We want to find, among 11 crystals of space group R3m, a crystal whose band gap is 1.287 eV, allowing 0.100 eV. The band gap is calculated for one candidate after another with LDA in CP2K.

Before choosing, we list the formation energy of each candidate, which earlier calculations have already provided.

```json
[
  {"candidate": "AlBN2", "formation energy (eV/atom)": -1.34},
  {"candidate": "Ga4In4Bi3SbAs4", "formation energy (eV/atom)": -0.11},
  {"candidate": "RbKIBr", "formation energy (eV/atom)": -1.94},
  {"candidate": "AlSbTeSe2", "formation energy (eV/atom)": -0.38},
  {"candidate": "AlSbTe2Se", "formation energy (eV/atom)": -0.34},
  {"candidate": "Ga4SbAs2P", "formation energy (eV/atom)": -0.27},
  {"candidate": "Si2GeSn2", "formation energy (eV/atom)": 0.12},
  {"candidate": "CaZnAsBr", "formation energy (eV/atom)": -0.67},
  {"candidate": "ScSb3Te2Se4", "formation energy (eV/atom)": -0.51},
  {"candidate": "CsKSI3Br3", "formation energy (eV/atom)": -1.12},
  {"candidate": "Cd5Te4S", "formation energy (eV/atom)": -0.40}
]
```

For crystals of space group R3m, earlier results suggest that where the formation energy is higher, the band gap is mostly smaller. That points us toward the next candidate. The first candidate is Cd5Te4S, and its band gap comes out as 0.194 eV. Too low. The next candidate, CsKSI3Br3, has a lower formation energy of -1.12 eV/atom and gives 0.308 eV. The result falls short of the target. Next comes AlBN2, with a lower formation energy of -1.34 eV/atom, and it gives 3.123 eV. Here the search comes to an end, and without a result. What the computations and the guiding rule tell us is that the formation energy of the wanted crystal lies between -1.34 eV/atom and -1.12 eV/atom. None of the candidates still untried sits in that range. For reference, the closest we got was 0.308 eV, for CsKSI3Br3, across three runs in total.